Screening crystals of space group Cm that contain phosphorus by transverse speed of sound

To find a crystal with a transverse speed of sound of 2.23 km/s (within 0.05 km/s) among 10 crystals of space group Cm that contain phosphorus, I ran GFN1-xTB calculations in tblite 0.8.0, one candidate after another. The mean atomic mass of each candidate, which was already available, is shown in the table that follows.

```
candidate      mean atomic mass (u)
Ga6SbAsP4                        62
Al3Ga3As5P                       58
In6SbAsP4                        84
Al4Ga2AsP5                       40
Al4Ga4As3P5                      48
Al6SbAsP4                        40
Al3As2P                          44
Al2Ga2InAsP4                     51
Al2Ga4SbAs2P3                    58
B3AsPN                           25
```

Earlier results for crystals of space group Cm that contain phosphorus show that those with a higher mean atomic mass mostly have a lower transverse speed of sound, and I used that to guide the choice. The search began with Al6SbAsP4, giving 3.28 km/s. Too high, so I moved to a crystal with a higher mean atomic mass, namely Ga6SbAsP4 (62 u), which gave 2.80 km/s. Since the result is above the target, I picked In6SbAsP4, whose mean atomic mass is higher, at 84 u. It came out at 1.94 km/s. I've come to the end of the search without finding a match. Going by the results so far and the rule we've been searching by, the crystal we want should have a mean atomic mass between 62 u and 84 u, but none of the candidates I haven't yet tried falls in that range. Over three runs in all, the nearest I got was In6SbAsP4, at 1.94 km/s.